This search varies the share of S replaced by O for Li2S (antifluorite). The target refractive index is 1.84, within 0.01. Each run is a calculation with PBEsol in VASP. Calculations can be done at 0, 25, 50, 75 and 100 % and at no other setting.

First run at 25 %. Result: 1.97. The result lies above the target. A second run at 0 % is needed to find the direction. It gives 1.99. This moved away from the target. Going the other way, to 75 %, gives 1.83. This is close enough. The search stops.

All runs described above are given below, in order.

| share replaced (%) | long-wavelength refractive index |
|---|---|
| 25 | 1.97 |
| 0 | 1.99 |
| 75 | 1.83 |